Adjusting the strain along [100] under uniaxial stress to reach a target mean nearest-neighbour distance in ZrHfTa2O8 (Pm)

The task is to find the strain along [100] under uniaxial stress at which ZrHfTa2O8 (Pm) has a mean nearest-neighbour distance of 2.0638 Å, within 0.0007 Å. For this, calculations are made with PET-MAD-S 1.6 in UPET. Runs are restricted to a fixed set of settings, namely -4.5, -3, -1.5 and 0 %.

The search is started at -3 %, where 2.0542 Å is obtained.

A value that is too low has been obtained. As stretching a crystal usually moves its atoms apart, the next run is made at -1.5 %. This run yields 2.0577 Å.

The next setting is found with a straight line through the last two runs, which meets the target at about +1.1 %. At 0 %, the nearest setting available, a value of 2.0639 Å is obtained.

This is within the tolerance, so the search is complete.